# The mean nearest-neighbour distance of crystals that contain molybdenum: a targeted screening

This search looks among 12 crystals that contain molybdenum for one whose mean nearest-neighbour distance is 2.04 Å within 0.03 Å, calculating candidates one by one with PBE in VASP 6.6.1. The following table collects the mean atomic mass, which is known in advance for all candidates.

```
candidate	mean atomic mass (u)
Li4Ru3MoP4 (Amm2)	45.90
TaMoAs3 (C2/m)	100.33
Hf3Mo3CN5 (P3m1)	75.45
TiMo (R-3m)	71.91
MoN (wurtzite)	54.98
NbWMo6 (Pmmm)	106.56
CsLiMoO4 (F-43m)	42.83
VMoSe4 (Cmmm)	77.13
CrMo2TeO12 (I4mm)	35.22
MoSiGe (Cmcm)	65.55
Ru2Mo2P3C (P3m1)	62.37
Ca2FeMoBi4 (P-4m2)	133.48
```

The choice of candidates was guided by earlier results for crystals that contain molybdenum, in which a higher mean atomic mass mostly came with a larger mean nearest-neighbour distance.

1. The first candidate is Hf3Mo3CN5, whose mean nearest-neighbour distance comes out as 2.19 Å.
2. This is too high, so a crystal with a lower mean atomic mass comes next: Ru2Mo2P3C, whose mean atomic mass is 62.37 u. It gives 2.34 Å.
3. The result for Ru2Mo2P3C moved away from the target, against the rule of thumb, so the mean atomic mass is not all that counts. The search continues. With the result too high, the search moves to CrMo2TeO12, whose mean atomic mass of 35.22 u is lower, and obtains 1.78 Å.
4. The straight line through the last two points reaches the target at a mean atomic mass near 47.83 u, and Li4Ru3MoP4, whose mean atomic mass of 45.90 u is closest among those left, yields 2.44 Å.
5. From the last two results, a linear estimate suggests a mean atomic mass of about 39.43 u. Among the remaining crystals, CsLiMoO4 (42.83 u) lies nearest and gives 2.05 Å.

The search thus ends with this crystal as the one that was sought.